We look for the pressure that gives Sn6As3P (R-3m) a volume per atom of 28.940 Å³, to within 0.060 Å³. Each run is an r2SCAN calculation in the unnamed plane-wave code. The choice of settings is fixed. Calculations can be done at 0, 0.5, 1 and 2 GPa, and at no other values.

The first run, at 0 GPa, gives 30.095 Å³.

We know that pressure lowers the volume per atom. The current value is too high. This points to 0.5 GPa as the next setting. The result is 29.777 Å³.

The linear estimate from the last two runs is 1.82 GPa. Nearest to that is 2 GPa, which gives 28.908 Å³.

That is close enough to 28.940 Å³. The search stops after three runs.